Calculations with PBEsol, performed in VASP 6.6.1, were used to establish at which pressure the basal-plane product of resistivity and mean free path of AuSn (NiAs type) came to 10.438 ×10⁻¹⁶ Ω m² within a tolerance of 0.020 ×10⁻¹⁶ Ω m². Only the settings 0, 1, 2 and 4 GPa were accessible to the calculations.

The initial setting was 4 GPa, for which 10.106 ×10⁻¹⁶ Ω m² was obtained. Because the opening run sat at an extreme of the range and its result fell short of the target, the search continued from the one side left open. Setting 2 GPa was tried next and yielded 10.254 ×10⁻¹⁶ Ω m².

A linear estimate from the last two runs placed the target near -0.5 GPa. The run was made at the closest available setting, 0 GPa, and gave 10.428 ×10⁻¹⁶ Ω m². This met the target of 10.438 ×10⁻¹⁶ Ω m² within the tolerance, and no further runs were made.

All runs from the preceding account are collected in the table below, in chronological order.

```
pressure (GPa),basal-plane product of resistivity and mean free path (×10⁻¹⁶ Ω m²)
4,10.106
2,10.254
0,10.428
```